Using rigid-ion Morse in LAMMPS 22 Jul 2025, I searched for the strain along [010] under uniaxial stress that gives Si2GeSnO8 (P2/m) a mean nearest-neighbour distance of 1.814 Å, within 0.001 Å. Only the settings 0, +1, +2 and +3 % can be calculated here.

Starting at 0 %, I get 1.826 Å.

At the extreme setting used first, the computed value is too high. The remaining settings lie on a single side, and +1 % is taken next. It gives 1.820 Å.

From a straight line through the last two points, the target should lie at about +2.0 %. The closest setting I can use is +2 %, and it gives 1.813 Å.

With this, the search is done. The result is within the tolerance, and it took three runs.